The volume per atom of Si2Ge (Imm2) should reach 20.66 Å³ within 0.03 Å³. The biaxial strain in the (001) plane is varied to find the point. Method: r2SCAN, program: VASP. Calculations can be done for -0.8, 0, +0.8 and +1.6 % and for no other settings.

Run 1, at +1.6 %: 21.31 Å³. Current value: too high. Since stretching a crystal usually gives it more volume, the search moves toward +0.8 %. The run at +0.8 % gives 21.10 Å³. A straight line through the last two runs reaches the target at about -0.88 %. The nearest available setting is -0.8 %. It gives 20.67 Å³. The value is within the tolerance. The target was 20.66 Å³. Runs made: three runs.